The question is which of 8 crystals that contain indium has an elastic constant C13 of 29 GPa, within 3 GPa. I calculate the elastic constant C13 with SevenNet-l3i5 in SevenNet, one candidate at a time.

Earlier calculations give the mean nearest-neighbour distance for each candidate, as follows.

\begin{tabular}{lr}
\hline
candidate & mean nearest-neighbour distance (Å) \\
\hline
Ga3InCd2O8 (R-3m) & 2.0728 \\
GaInCdSe4 (I-4) & 2.5181 \\
NaInO (P4/mmm) & 2.2860 \\
Lu3GaInN5 (R3m) & 2.3137 \\
AlGa4InAs6 (P3m1) & 2.5129 \\
AlIn4N5 (R-3m) & 2.2812 \\
YScInN3 (I4mm) & 2.2826 \\
AlInAsP (P3m1) & 2.4672 \\
\hline
\end{tabular}

Earlier results for crystals that contain indium show that those with a larger mean nearest-neighbour distance mostly have a lower elastic constant C13. This relation guides the choice among the candidates.

1. The first candidate is YScInN3, with an elastic constant C13 of 105 GPa.
2. The value lies above the target, which points to a larger mean nearest-neighbour distance. The next candidate is GaInCdSe4, with 2.5181 Å, and it yields 24 GPa.
3. The straight line through the last two results meets the target near a mean nearest-neighbour distance of 2.5036 Å, so I ran AlGa4InAs6, whose mean nearest-neighbour distance of 2.5129 Å is the closest left. It gives 33 GPa.

I am closing this search without a match after three runs. To reach 29 GPa, the results and the search rule put the required mean nearest-neighbour distance between 2.5129 Å and 2.5181 Å, and I have no untried candidate in that interval. The nearest result came from AlGa4InAs6, with 33 GPa.